Finding the biaxial strain in the (100) plane that gives Pt2Si (I4/mmm) its target volume per atom

This memo tracks a search: for Pt2Si (I4/mmm), what biaxial strain in the (100) plane brings the volume per atom to 16.127 Å³ within 0.020 Å³? Each run uses PET-OMat-S in UPET. For this study, runs are limited to 0, +1.2, +2.4 and +3.6 %, with nothing in between.

We start at 0 % and get 15.743 Å³.

So far the result is too low. We know that stretching a crystal usually gives it more volume, so that points to +1.2 % as the next setting. It gives 15.873 Å³.

A straight line through the last two runs reaches the target at about +3.5 %. The nearest available setting is +3.6 %, which gives 16.138 Å³.

The search ends here, since this is within the tolerance. Total: three runs.

All of the runs mentioned so far are summarised below, in the sequence in which they were made.

```
strain (%)  volume per atom (Å³)
0                         15.743
1.2                       15.873
3.6                       16.138
```